### Search over biaxial strain in the (100) plane for a prescribed volume per atom of GaInSb2 (Cm)

This section describes a search for the biaxial strain in the (100) plane at which the calculated volume per atom of GaInSb2 (Cm) equals 32.5 Å³ within 0.1 Å³. All runs used PET-OMAD-S as implemented in UPET. Runs are available at -2.4, -1.2, 0, +1.2 and +2.4 % and at no other settings.

Starting at 0 %, we obtain 31.5 Å³. Given that stretching a crystal usually gives it more volume, and that the value found so far is too low, the search continues at +1.2 %. The result there is 32.0 Å³. A straight line through the last two runs reaches the target at about +2.4 %. The nearest available setting is +2.4 %, which gives 32.5 Å³. As this falls within the tolerance, the search stops, having taken three runs in total.